## ZrTiPd2Si4 (Pm) and biaxial strain in the (001) plane: a step-by-step search for a wanted volume per atom

This search asks which biaxial strain in the (001) plane gives ZrTiPd2Si4 (Pm) a volume per atom of 15.16 Å³, with a tolerance of 0.01 Å³. The answer comes from a series of calculations with PBEsol in VASP 6.6.1. Only -1.5, -0.75, 0, +0.75 and +1.5 % are available as settings for the runs, and any answer must be chosen from among them.

At -1.5 %, the starting point of the search, the result is 15.11 Å³. Because the current value is too low, we need to push it the other way. Here a basic physical fact helps: stretching a crystal usually gives it more volume. Following it, we choose -0.75 % and obtain 15.16 Å³. The result lies within the tolerance, which means the search is finished. Reaching 15.16 Å³ took two runs.